## Target volume per atom of TiSiO4 (P2): search over share of Ti replaced by Sn

Sought: the share of Ti replaced by Sn that gives TiSiO4 (P2) a volume per atom of 15.476 Å³, within 0.050 Å³. All runs were made with PBEsol in the unnamed code. No settings other than 0, 33.3, 66.7 and 100 % were considered in the calculations.

At 66.7 %, the first run yields 15.103 Å³.
This is too low, and the direction cannot be told from one run, so a second run is made at 0 %, giving 15.909 Å³.
By a linear estimate from the last two runs, the target lies at about 36 %. The run is made at the nearest available setting, 33.3 %, and gives 15.468 Å³.
The target 15.476 Å³ is thereby reached within the tolerance, and no further runs were made.